# A target density among crystals of space group Pm that contain selenium

The task is to find, among 11 crystals of space group Pm that contain selenium, a crystal whose density is 6.160 g/cm³ to within 0.100 g/cm³. Candidates are computed one by one with r2SCAN+D3(BJ) in VASP.

For each candidate the mean atomic mass is known in advance, as shown in the following table.

| candidate | mean atomic mass (u) |
|---|---|
| TiSnSe3S | 73 |
| Al2Ga6Te3Se3S2 | 72 |
| Mo4Te6SeS | 105 |
| Bi4SeS3Cl4 | 96 |
| ZrTiSe3S3 | 59 |
| ReWSe2S2 | 99 |
| Re2W2SeS7 | 87 |
| WMoSe2S2 | 84 |
| WMoTeSe2S | 100 |
| TiPtTe2Se2 | 109 |
| NbW3Se4S4 | 91 |

Earlier results for crystals of space group Pm that contain selenium show that those with a higher mean atomic mass mostly have a higher density. This guides the choice of the next candidate. We start with Al2Ga6Te3Se3S2, whose density comes out as 4.607 g/cm³. That is too low, so next we take a crystal with a higher mean atomic mass: NbW3Se4S4, whose mean atomic mass is 91 u. It gives 7.696 g/cm³. A linear estimate based on the last two results suggests a mean atomic mass of about 82 u. We therefore calculate WMoSe2S2, whose mean atomic mass of 84 u is the nearest remaining, and find 7.243 g/cm³. A straight line through the last two results puts the target at a mean atomic mass of about 67 u. Of the candidates left, TiSnSe3S comes nearest (73 u), and it gives 5.110 g/cm³. There is no match, then. According to both the search rule and the results in hand, the crystal we want ought to have a mean atomic mass somewhere between 73 u and 84 u. None of the untried candidates lies between those values. Of everything computed, TiSnSe3S came closest, at 5.110 g/cm³.